## Search for the biaxial strain in the (010) plane at which CaZn3O4 (Amm2) reaches a given in-plane stress

The search looks for the biaxial strain in the (010) plane that brings the in-plane stress of CaZn3O4 (Amm2) to −4.0 GPa within 0.4 GPa, using PBEsol calculations in VASP. Runs are possible only at -2, -1, +1 and +2 %.

At +2 %, the first calculation gives 3.5 GPa. With the value too high, the search moves toward +1 % because more stretching needs more tensile stress. That run gives 1.8 GPa. The linear estimate from the last two runs is about −2.4 %. The next run uses the nearest available setting, −2 %, and gives −3.8 GPa. With this result inside the tolerance, the search for −4.0 GPa is complete.